At which biaxial strain in the (001) plane does the in-plane stress of Si5GeN8 (Pm) reach -6.4 GPa, within 1.0 GPa? We answer this with MACE-MPA-0 calculations in MACE 0.3.16. The choice of setting is limited to -3, -1.5, +1.5 and +3 %.

The first run, at +3 %, gives 11.6 GPa. The value so far is too high. Since more stretching needs more tensile stress, the next setting is +1.5 %. It gives 6.2 GPa. Drawing a straight line through the last two results gives about -2.0 %. At -1.5 %, the nearest setting, the result is -6.8 GPa. This lies within the tolerance. The search stops here, after three runs.

Runs, in the order they were made:

```
strain (%)  in-plane stress (GPa)
3                            11.6
1.5                           6.2
-1.5                         -6.8
```